### Search among crystals that contain nitrogen for a given effective electron mass

Among 8 crystals that contain nitrogen, we look for one with an effective electron mass of 0.64 mₑ, to within 0.03 mₑ. Candidates are calculated one after another with OFR2 in VASP 6.6.1.

The table gives the band gap of the candidates, taken from earlier calculations.

```
candidate,band gap (eV)
Ti2N2O (Cmc2_1),2.2
B2PN (Pmn2_1),0.5
Sc2C3N6 (C2/m),1.8
Y2C3N6 (C2/m),2.4
Mg3BN3 (P4/mmm),0.3
ZnCN2 (R-3m),2.0
Ga3BP2N2 (P-4m2),0.3
YScC3N6 (Cm),2.1
```

Earlier results for crystals that contain nitrogen show that those with a larger band gap mostly have a larger effective electron mass. This guides the choice of the next candidate. The search begins with ZnCN2, which gives 0.70 mₑ. Since the value exceeds the target, we move to a smaller band gap and take Sc2C3N6, whose band gap is 1.8 eV. The result is 0.81 mₑ. For Sc2C3N6, the value moved away from the target. This shows that the band gap is not the only factor. We continue. To lower the result, B2PN is taken next, with a smaller band gap of 0.5 eV. It gives 0.64 mₑ. This is the crystal that was looked for. The search took three runs.